Among 10 crystals of three elements, we search for one with a maximum zone-centre phonon frequency without LO shift of 614.2 cm⁻¹ within 20.0 cm⁻¹. Candidates are computed one by one using MACE-MPA-0 in MACE 0.3.16.

Previously calculated values of the bulk modulus for all candidates are collected in the table that follows.

| candidate | structure | bulk modulus (GPa) |
|---|---|---|
| TiPdSi | P4/nmm | 129.37 |
| K2TaI6 | Fm-3m | 11.47 |
| Cr2AlB | P6_3/mmc | 188.98 |
| FeCoAs2 | Pmn2_1 | 146.86 |
| InAuSn | I4/mmm | 55.27 |
| CdCo2Hg | Heusler | 110.12 |
| Ti2Co7Mo4 | R3m | 201.76 |
| MgGeN2 | P-6m2 | 154.80 |
| TiNbO4 | Pca2_1 | 164.95 |
| HfTiC2 | P4/mmm | 244.85 |

Among crystals of three elements, a higher bulk modulus has mostly gone with a higher maximum zone-centre phonon frequency without LO shift in earlier results. The choice of candidates follows this trend. For InAuSn, the first candidate, the calculated maximum zone-centre phonon frequency without LO shift is 138.3 cm⁻¹. A higher bulk modulus is needed, and Ti2Co7Mo4 (201.76 GPa) is calculated next, returning 288.1 cm⁻¹. Next is HfTiC2, whose bulk modulus of 244.85 GPa is higher. Its result is 608.5 cm⁻¹. This identifies the crystal sought, which concludes the search.